At which pressure does the volume per atom of Au2S (Pn-3m) come to 24.2 Å³, within 0.1 Å³? This is answered by r2SCAN calculations carried out in VASP 6.6.1. Runs are restricted to 0, 1, 2 and 4 GPa, and no other settings can be used.

The calculation at 4 GPa yields 23.4 Å³. It is known that pressure lowers the volume per atom. With the current value too low, 1 GPa was therefore chosen next, and 24.2 Å³ was obtained. With this, 24.2 Å³ is matched within the tolerance after two runs, and the search is closed.